Screening crystals of space group R32 by mean nearest-neighbour distance

Using PBEsol in VASP, we search 10 crystals of space group R32 for one with a mean nearest-neighbour distance of 2.332 Å, allowing a deviation of 0.010 Å. Candidates are calculated one at a time.

The table below lists the mean atomic mass of each candidate, which is already known.

```json
[
  {"candidate": "TaW2N3", "mean atomic mass (u)": 98.44},
  {"candidate": "ZrCdO3", "mean atomic mass (u)": 50.33},
  {"candidate": "LiTa2AgO6", "mean atomic mass (u)": 57.27},
  {"candidate": "TiAlO3", "mean atomic mass (u)": 24.57},
  {"candidate": "CaHfAl2O6", "mean atomic mass (u)": 36.85},
  {"candidate": "HgGeO3", "mean atomic mass (u)": 64.24},
  {"candidate": "YScO3", "mean atomic mass (u)": 36.37},
  {"candidate": "YAlO3", "mean atomic mass (u)": 32.78},
  {"candidate": "W3P2C", "mean atomic mass (u)": 104.25},
  {"candidate": "LaAl2BiO6", "mean atomic mass (u)": 49.78}
]
```

Among crystals of space group R32, earlier results suggest that the mean nearest-neighbour distance is mostly larger when the mean atomic mass is higher. The search makes use of this trend. A first calculation for TaW2N3 gives 2.192 Å. Too low. The next choice is W3P2C, with a higher mean atomic mass of 104.25 u, and it yields 2.339 Å. This crystal is the one we were looking for, so the search ends after two runs.